### Searching crystals of space group Imm2 for a target shear modulus

The target is a shear modulus of 180 GPa with a tolerance of 6 GPa, among 9 crystals of space group Imm2. Calculations use PET-OMat-S in UPET 0.3.1, one candidate at a time.

The mean nearest-neighbour distance of every candidate is known from earlier calculations and listed below.

| candidate | mean nearest-neighbour distance (Å) |
|---|---|
| Al3In2P5 | 2.4177 |
| ZrHfTiN3 | 2.2111 |
| CoNiCu | 2.4865 |
| TiTaN2 | 2.1917 |
| ZrHf2Ti2N5 | 2.1895 |
| Nb3CrN4 | 2.1650 |
| Ga2In3Sb4As | 2.7280 |
| Hg5TeSe3S | 2.7070 |
| Ge2Sn3C | 2.2871 |

The choice follows a trend from earlier results for crystals of space group Imm2: where the mean nearest-neighbour distance is larger, the shear modulus is mostly lower. For CoNiCu, the first candidate, the calculated shear modulus is 75 GPa. To raise the value, the next choice has a smaller mean nearest-neighbour distance: ZrHf2Ti2N5, with 2.1895 Å, giving 141 GPa. The result lies below the target. A crystal with a smaller mean nearest-neighbour distance comes next, Nb3CrN4 (2.1650 Å), and gives 181 GPa. With this result, the crystal fits the target of 180 GPa, and no further candidates are needed. The search took three runs.